Our goal is a crystal with a refractive index at 589 nm with excitons of 2.68, within 0.02, chosen from 9 crystals of space group I4/mcm. The calculations use HSE06+BSE in VASP 6.6.1, and we run them for one candidate at a time. The crystal structures used here were relaxed beforehand with a different method, HSE06. For each candidate, the mean atomic mass is already available. The table below lists it.

\begin{tabular}{lr}
\hline
candidate & mean atomic mass (u) \\
\hline
BaZrO3 & 55.31 \\
CaZrO3 & 35.86 \\
SrTiO3 & 36.70 \\
SrHfO3 & 62.82 \\
CaTiO3 & 27.19 \\
TiZnO3 & 32.25 \\
SrZrO3 & 45.37 \\
CdTiO3 & 41.65 \\
SrSnO3 & 50.87 \\
\hline
\end{tabular}

When we choose among the candidates, a pattern from earlier results helps. In crystals of space group I4/mcm, those with a higher mean atomic mass mostly have a lower refractive index at 589 nm with excitons.

1. We begin the search with SrTiO3. The result is 2.49.
2. Too low. So the next pick has a lower mean atomic mass. TiZnO3, with 32.25 u, gives 2.67.

This matches the target of 2.68, so this crystal is the one we were looking for. The search took two runs.